### Screening crystals of space group R3m for a wanted mean nearest-neighbour distance

Out of 12 crystals of space group R3m, we want the one with a mean nearest-neighbour distance of 2.9364 Å within 0.0400 Å. The mean nearest-neighbour distance comes from rev-vdW-DF2 calculations in VASP, done candidate by candidate. The table below lists the mean atomic mass of each candidate, which is already known.

```
candidate   mean atomic mass (u)
PbBiSbSe4                    122
GeTe                         100
Si3GeSnC3                     39
HfSi3SnC3                     52
TaSi4Ge2C3                    47
Zn3PbO4                       58
InAuIN                       113
Ga2AsBr                       74
VSnBiTe4                     127
WTe2                         146
GaGeBiTe4                    123
GaInSe2                       86
```

A useful guide for crystals of space group R3m: in earlier results, a higher mean atomic mass mostly came with a larger mean nearest-neighbour distance. We choose candidates with this in mind.

Our first calculation is for Zn3PbO4: 2.0443 Å.

To bring the value up we choose a higher mean atomic mass: VSnBiTe4 has 127 u and gives 2.9469 Å.

That is within the tolerance, so this is the crystal we were looking for.